Among 12 crystals that contain tellurium, one with a density of 5.395 g/cm³ within 0.100 g/cm³ is the goal. We compute the density candidate by candidate with vdW-DF-cx in SIESTA 5.4.2.

For every candidate, the mean atomic mass is available beforehand and appears in the table below.

| candidate | structure | mean atomic mass (u) |
|---|---|---|
| CdSnTeSe | P4/mmm | 109 |
| SnTeSe | P6_3mc | 108 |
| Sn4Te5S3 | Pm | 101 |
| V3Ag2TeS6 | P-62m | 57 |
| Pb5Te2S3 | R-3m | 139 |
| TiPt4Te6Se4 | P3m1 | 127 |
| FePb2TeSe2 | P3m1 | 126 |
| MgZn3Te4 | P3m1 | 91 |
| InTe | P6_3/mmc | 121 |
| CoPb2TeSe2 | P3m1 | 126 |
| NbMoTeSe3 | P3m1 | 92 |
| ZnHgTeSe | R3m | 118 |

The choice follows a trend from earlier results for crystals that contain tellurium: those with a higher mean atomic mass mostly have a higher density.

1. The first candidate is Pb5Te2S3, and its density is 7.828 g/cm³.
2. Since the value is too high, the search moves to Sn4Te5S3, whose mean atomic mass is lower at 101 u. Its result is 5.856 g/cm³.
3. From the last two results, a linear estimate places the target at a mean atomic mass of about 92 u. We choose NbMoTeSe3, whose mean atomic mass of 92 u is nearest, and obtain 6.891 g/cm³.
4. The result for NbMoTeSe3 runs against the rule of thumb and moves away from the target. Since the mean atomic mass is not the whole story, the search carries on. To bring the result down, the next candidate is V3Ag2TeS6, whose mean atomic mass of 57 u is lower. It gives 5.461 g/cm³.

This matches the target of 5.395 g/cm³, and the search stops after four runs.